### Tuning GaInN2 (P-4m2) to a wanted volume per atom by varying the strain along [110] under uniaxial stress

To find the strain along [110] under uniaxial stress that brings the volume per atom of GaInN2 (P-4m2) to 14.002 Å³ (within 0.006 Å³), I ran a series of PBE calculations with CP2K 2026.2. For this one, runs can be done at 0, +1, +2 and +3 % and nowhere in between.

I started at 0 %, which gives 13.961 Å³.

The value so far is too low. Since stretching a crystal usually gives it more volume, the next setting to try is +1 %, and that gives 14.001 Å³. That is within the tolerance, so the search stops here.